# A crystal with a target maximum zone-centre phonon frequency without LO shift from a set of crystals that contain arsenic

The aim is to find which of 12 crystals that contain arsenic has a maximum zone-centre phonon frequency without LO shift of 268 cm⁻¹, within 10 cm⁻¹. The maximum zone-centre phonon frequency without LO shift is calculated with PET-OMat-S in UPET 0.3.1, one candidate at a time.

Earlier calculations give the bulk modulus of each candidate, listed below.

```
candidate           bulk modulus (GPa)
Ga2In3As2N3 (Imm2)               88.11
Ga2InBiAs2 (P3m1)                41.53
LaInAs (I4_1md)                  43.45
AlBBiAs (R3m)                    66.39
ZrHfAs3Se (P4mm)                110.20
Al3Ga4As7 (R3m)                  62.53
Ba2VAsO6 (P4/mmm)               129.17
In4Sb2AsP (Pm)                   43.69
Al4AsP3 (Amm2)                   78.88
Ba4MgZnAs4 (I222)                35.87
KMnRuAs2 (I-4m2)                 39.83
Al2In4As3P3 (Pmm2)               59.62
```

Among crystals that contain arsenic, a higher bulk modulus has mostly gone with a higher maximum zone-centre phonon frequency without LO shift in earlier results. The search uses this as a guide.

The search begins with Ga2In3As2N3, at 481 cm⁻¹. This is too high, so a crystal with a lower bulk modulus is next: KMnRuAs2, at 39.83 GPa. It gives 268 cm⁻¹. This lies within tolerance, so this crystal is the one sought.